We determine the biaxial strain in the (001) plane for which the effective electron mass of CsBrF (I4/mmm) comes to 1.327 mₑ, within 0.003 mₑ, by a sequence of calculations with PBEsol in VASP 6.6.1. At settings other than -1.5, -0.75, 0, +0.75 and +1.5 %, no runs could be done.

A first run is made at 0 %. It gives 1.297 mₑ. This value is too low. Since a single run does not indicate in which direction to proceed, a second run is made at +1.5 %. It gives 1.337 mₑ. The runs at 0 % and +1.5 % lie on either side of the target, and +0.75 % is chosen between them. The calculation gives 1.322 mₑ. The settings +0.75 % and +1.5 % are adjacent, and the target of 1.327 mₑ lies between their results, but neither result falls within the tolerance. The closer of the two is +0.75 %, with 1.322 mₑ. Linear interpolation between them reaches the target at about +1.00 %.